### Crystals of space group P-6m2: identification of a crystal with a specified effective electron mass

Which of 12 crystals of space group P-6m2 has an effective electron mass of 0.26 mₑ, within 0.02 mₑ? The effective electron mass is calculated with PBE in FLEUR MaX-R8.1, one candidate at a time. The crystal structures had been relaxed beforehand with PBEsol.

Values of minimum direct gap for the candidates are known from earlier calculations and are given in the following table.

```json
[
  {"candidate": "CaPbO2", "minimum direct gap (eV)": 1.9},
  {"candidate": "SrCaO2", "minimum direct gap (eV)": 3.4},
  {"candidate": "Ag3Br2Cl", "minimum direct gap (eV)": 0.8},
  {"candidate": "Cd2BrCl3", "minimum direct gap (eV)": 1.1},
  {"candidate": "MgZnO2", "minimum direct gap (eV)": 2.1},
  {"candidate": "Mg2PCl", "minimum direct gap (eV)": 1.2},
  {"candidate": "BaCaO2", "minimum direct gap (eV)": 3.0},
  {"candidate": "Sc2AlGaO6", "minimum direct gap (eV)": 3.4},
  {"candidate": "CsSr2AsCl2", "minimum direct gap (eV)": 0.6},
  {"candidate": "Y2Se2S", "minimum direct gap (eV)": 1.6},
  {"candidate": "LaMg2Te3F", "minimum direct gap (eV)": 1.4},
  {"candidate": "Mg2BrCl3", "minimum direct gap (eV)": 3.0}
]
```

In earlier results for crystals of space group P-6m2, the effective electron mass is mostly larger where the minimum direct gap is larger. This was taken as a guide for the search among crystals of space group P-6m2.

1. The search begins with Y2Se2S, which gives 0.84 mₑ.
2. Since the result is too high, Ag3Br2Cl follows, its minimum direct gap being smaller at 0.8 eV. It gives 0.19 mₑ.
3. Linear estimate: minimum direct gap about 0.9 eV. The closest remaining candidate is Cd2BrCl3, at 1.1 eV. Result: 0.25 mₑ.

With this result the search ends, since this crystal is the one being looked for.